### Searching among crystals of space group Imm2 for a set value of maximum zone-centre phonon frequency without LO shift

The goal is to find, among 10 crystals of space group Imm2, a crystal with a maximum zone-centre phonon frequency without LO shift of 295.3 cm⁻¹. A deviation of 10.0 cm⁻¹ is accepted. The maximum zone-centre phonon frequency without LO shift of each candidate is computed separately with SevenNet-0 in SevenNet.

The bulk modulus of each candidate is known from earlier calculations. The values are listed below.

| candidate | bulk modulus (GPa) |
|---|---|
| HfTaCrN3 | 271.6 |
| Sr2Ca2As2O | 42.5 |
| Ti4MoCN4 | 279.0 |
| ZrTiCrN3 | 263.0 |
| NbAlO4 | 120.4 |
| Sr2Ca2Bi2O | 28.3 |
| ZrTiNbN3 | 282.5 |
| Al2B3Sb5 | 78.0 |
| TaNbAsP | 171.2 |
| Sr2Ca2Sb2O | 38.4 |

For crystals of space group Imm2, earlier results link the bulk modulus and the maximum zone-centre phonon frequency without LO shift. Where the bulk modulus is higher, the maximum zone-centre phonon frequency without LO shift is mostly higher. This guides the selection. The calculation for Ti4MoCN4 comes first. It yields 538.0 cm⁻¹. This is too high. A crystal with a lower bulk modulus is next: TaNbAsP, with 171.2 GPa. It gives 315.1 cm⁻¹. The target is lower than this result. A candidate with a lower bulk modulus is therefore chosen. Al2B3Sb5, at 78.0 GPa, gives 525.1 cm⁻¹. Against the trend, Al2B3Sb5 gives a result further from the target. The search goes on, with bulk modulus as a guide but not a rule. Since the value is too high, a lower bulk modulus is looked for. Sr2Ca2Bi2O (28.3 GPa) is chosen and gives 272.8 cm⁻¹. The target is estimated at a bulk modulus of about 32.7 GPa by a straight line through the last two points, and Sr2Ca2Sb2O, with 38.4 GPa, is the closest remaining choice. It gives 297.2 cm⁻¹. This crystal fulfils the target of 295.3 cm⁻¹. The search is complete.